This section describes a search for the biaxial strain in the (001) plane at which the calculated volume per atom of Rb3TiF7 (P4/mbm) equals 18.776 Å³ within 0.020 Å³. All runs used SevenNet-l3i5 as implemented in SevenNet. Runs are available at -0.5, 0, +0.5 and +1 % and at no other settings.

The initial setting of 0 % results in 18.875 Å³.

Given that stretching a crystal usually gives it more volume, and that the value found so far is too high, the search continues at -0.5 %. The result there is 18.764 Å³. This meets the target within the tolerance, and the search is therefore complete.